Search for the pressure that sets the Drude plasma energy of CuPd (CsCl type)

Using r2SCAN in the unnamed plane-wave code, runs at several settings of the pressure are made until the Drude plasma energy of CuPd (CsCl type) lies within 0.02 eV of 6.25 eV. Calculations are available only at 0, 5, 10 and 20 GPa.

We start at 0 GPa, which gives 5.97 eV. The value from the first run, at the end of the range, is too low. The search therefore continues on the one remaining side with 10 GPa, which yields 6.25 eV. The target value 6.25 eV is reached within the tolerance, which ends the search.